Suppose we want the ionisation energy of ZnSe (zinc blende) to be 6.095 eV, give or take 0.009 eV. What thickness of a film with (110) faces is needed? Calculations with LDA+U, using VASP, will tell us. Before these calculations, the crystal structures were relaxed with a different method, PBE. We are limited to a fixed set of settings here, namely 4.1, 8.1, 12.2 and 16.2 Å, so no other values can be chosen.

At 16.2 Å, the first run comes out at 6.043 eV.

As the first run was made at an end of the range and fell short, there is just one direction left to explore. Trying 8.1 Å gives 6.098 eV.

That falls within the tolerance, and the search is complete.